The aim is the pressure giving Pt2Si (I4/mmm) a volume per atom of 15.433 Å³, within 0.030 Å³, found by PBE calculations in VASP 6.6.1. The computed data cover only the settings 0, 2.5, 5 and 10 GPa.

Initially, at 0 GPa, the value is 15.800 Å³. The result is too high, and because pressure lowers the volume per atom, the correction points toward 2.5 GPa. The run there gives 15.614 Å³.

By a straight line through the two latest runs, the target lies at about 4.9 GPa, so 5 GPa is next, giving 15.440 Å³. The result matches the target of 15.433 Å³ within the tolerance, so the search ends after three runs.